The aim is to find the pressure that brings the mean nearest-neighbour distance of CoPSe3 (R-3) to 2.3098 Å, within 0.0020 Å. This is done by a sequence of calculations with r2SCAN+rVV10 in VASP. The settings open to calculation are restricted to 0, 2, 4 and 8 GPa.

The search is begun at 0 GPa, where 2.3267 Å is obtained. Because the current result is too high and pressure usually brings the atoms closer together, the search proceeds to 2 GPa. The value found there is 2.3185 Å. A linear estimate from the last two runs places the target at about 4.1 GPa. The run is therefore made at 4 GPa, the nearest available setting, and yields 2.3105 Å. This value lies within the tolerance of the target, so the search is concluded after three runs.